Zn2SeS (P3m1): the biaxial strain in the (0001) plane for a given density

The task is to find the biaxial strain in the (0001) plane at which Zn2SeS (P3m1) has a density of 4.682 g/cm³, within 0.005 g/cm³. The calculations use r2SCAN in the unnamed code. Runs are possible only at -0.5, 0, +0.5 and +1 %.

The first run, at 0 %, gives 4.748 g/cm³. So far the value is too high. It is known that stretching a crystal usually lowers its density. This points to +0.5 % as the next setting. The result is 4.715 g/cm³. By a straight line through the last two results, the target lies at about +1.00 %. The nearest setting available is +1 %. There the result is 4.682 g/cm³. The target is met at +1 %, with 4.682 g/cm³. That took three runs.